Which of the 13 crystals that contain fluorine has a band gap of 6.76 eV? A result within 0.20 eV is accepted, and the band gap is obtained for each candidate separately from PBEsol calculations in Quantum ESPRESSO. The table below lists the formation energy of the candidates, taken from earlier calculations.

| candidate | structure | formation energy (eV/atom) |
|---|---|---|
| NaMgF3 | Cmcm | -3.2087 |
| Li2MnF6 | P-42_1m | -2.4315 |
| Cs2HgBiF6 | Fm-3m | -2.2519 |
| LaAgF4 | P-6m2 | -2.9323 |
| LiBiF6 | R-3 | -2.1955 |
| CsBrF | I4/mmm | -1.9391 |
| Mn3FeF8 | P2/m | -2.1725 |
| Ni2NF | P-4m2 | -0.4547 |
| Li2MnF6 | P-3m1 | -2.6587 |
| CsRbMnHgF6 | F-43m | -2.3656 |
| LaYCF | R-3m | -1.5544 |
| LiZnAlF6 | P312 | -3.0090 |
| Cs3KF4 | Pm-3m | -2.6565 |

Earlier results for crystals that contain fluorine show a tendency for a higher formation energy to go with a smaller band gap, and this tendency guides the search.

The search is begun with Cs2HgBiF6, for which 0.00 eV is obtained.

A value below the target calls for a crystal with a lower formation energy. The choice falls on NaMgF3 (-3.2087 eV/atom), which yields 6.73 eV.

This crystal meets the target within the tolerance, and no further candidates are examined after two runs.